Goal: find the pressure that gives AlB5N6 (P-62m) a lattice parameter c of 6.250 Å, to within 0.010 Å. Method: PBE+D3(BJ) in VASP 6.6.1. Runs are possible only at 0, 0.5, 1 and 1.5 GPa.

First run: 0 GPa. Result: 6.423 Å. The value so far is too high. Since pressure usually shortens the lattice parameters, the next setting is 1 GPa. It gives 6.250 Å. This is within the tolerance. The search ends after two runs.